### Search of crystals of space group P1 for a set value of band gap

Which of 11 crystals of space group P1 has a band gap of 3.091 eV, within 0.200 eV? To answer this, the band gap is calculated for one candidate at a time with LDA in GPAW 26.7.0. All crystal structures were relaxed beforehand with PBE.

The search is guided by the mean atomic mass, known for all candidates and given below.

| candidate | mean atomic mass (u) |
|---|---|
| Al4Sb2AsP | 57.17 |
| Co2Ni2SiGe3 | 60.15 |
| Nb8As5P3 | 75.67 |
| CsRbLu2Se4 | 110.53 |
| TlAgTeS | 117.98 |
| GaInP6O18 | 25.32 |
| Ga4Ag4TeSeS6 | 69.33 |
| HfSi2SnO8 | 40.11 |
| Si10GeSn8C | 65.76 |
| HfTiSi2O8 | 34.21 |
| TiSi2GeN4O2 | 26.47 |

For crystals of space group P1, previous results indicate that the mean atomic mass and the band gap tend to move in opposite directions, a higher mean atomic mass mostly accompanying a smaller band gap. The next candidate is chosen with this in mind. The first candidate is Nb8As5P3, with a band gap of 0.000 eV. Since the result falls short of the target, GaInP6O18 is chosen next for its lower mean atomic mass of 25.32 u. Its value is 4.431 eV. On a straight line through the two latest results, the target corresponds to a mean atomic mass of about 40.55 u. Among the remaining candidates HfSi2SnO8 is nearest, with 40.11 u. Its value is 3.156 eV. The search therefore ends here, after three runs, with this crystal as the answer.